### A target elastic constant C44 among crystals that contain oxygen

I have 10 crystals that contain oxygen to choose from and want one with an elastic constant C44 of 44.82 GPa, within 5.00 GPa. The elastic constant C44 is calculated with PBEsol in VASP 6.6.1, candidate by candidate.

Earlier calculations give the volume per atom of each candidate, listed in the table below.

| candidate | structure | volume per atom (Å³) |
|---|---|---|
| TaGaO4 | I4_1/amd | 11.037 |
| SeO3 | R-3c | 9.741 |
| LaLuO3 | P6_3/mmc | 15.834 |
| SnSiO4 | P-42_1m | 9.922 |
| KAlC2O6 | R-3 | 11.409 |
| SrCa3O4 | R-3m | 14.412 |
| SrBi2O6 | P-31m | 16.018 |
| PdGeO2 | P4/mmm | 12.063 |
| RbClO4 | P4_2/nmc | 17.432 |
| KNa2AgO2 | I4mm | 18.218 |

Earlier results for crystals that contain oxygen show that those with a larger volume per atom mostly have a lower elastic constant C44. I use this to guide my choice.

For PdGeO2, the first crystal I calculate, the result is 3.43 GPa. Too low, so the next candidate should have a smaller volume per atom. I pick SnSiO4, with 9.922 Å³, which gives 125.41 GPa. A straight line through the last two results puts the target at a volume per atom of about 11.337 Å³. Of the crystals left, KAlC2O6 comes nearest, with 11.409 Å³, and it gives 21.34 GPa. A linear estimate based on the last two results points to a volume per atom of about 11.074 Å³. With 11.037 Å³, TaGaO4 is the closest candidate left. It gives 79.44 GPa. If the results so far and the search rule are right, the wanted crystal has a volume per atom between 11.037 Å³ and 11.409 Å³. I find no untried candidate in that range, so I end the search here. The closest I got was KAlC2O6, at 21.34 GPa, against a target of 44.82 GPa.